## Matching a target product of resistivity and mean free path within crystals with the Heusler structure

The task is to find, among 10 crystals with the Heusler structure, one with a product of resistivity and mean free path of 11.40 ×10⁻¹⁶ Ω m² within 0.30 ×10⁻¹⁶ Ω m². Each candidate is calculated in turn with PBE in GPAW. Known volumes per atom of the candidates, from earlier calculations, are listed below.

```
candidate  volume per atom (Å³)
Ni2AgSn                    14.8
Li2AgSn                    17.5
CdAg2Ge                    19.3
Co2AgSn                    14.7
LiPd2Sb                    16.2
Li2CdPb                    20.1
NaLi2Pb                    21.8
Li2MgPb                    19.9
Ru2SiAs                    13.7
Al2CoRu                    12.7
```

To choose the next candidate, use the trend seen earlier for crystals with the Heusler structure: those with a larger volume per atom mostly have a larger product of resistivity and mean free path. The search begins with LiPd2Sb, which gives 9.21 ×10⁻¹⁶ Ω m². That is too low, so a crystal with a larger volume per atom comes next: Li2AgSn, with a volume per atom of 17.5 Å³. It gives 10.44 ×10⁻¹⁶ Ω m². Drawing a straight line through the last two results gives a volume per atom of about 18.5 Å³ for the target. Next, then, is CdAg2Ge (19.3 Å³), with 11.35 ×10⁻¹⁶ Ω m². That matches the target of 11.40 ×10⁻¹⁶ Ω m², and the search stops after three runs.